# Setting the lattice parameter c of AuSi4 (Ccce) through the pressure

Search over pressure for AuSi4 (Ccce), target lattice parameter c 5.54 Å within 0.01 Å, using PET-OMat-S in UPET. Settings other than 0, 2.5, 5 and 10 GPa cannot be run.

Beginning at 10 GPa: 5.47 Å. Because pressure usually shortens the lattice parameters and the current value is too low, 5 GPa is tried next. It gives 5.54 Å. This is within tolerance, and the search ends after two runs.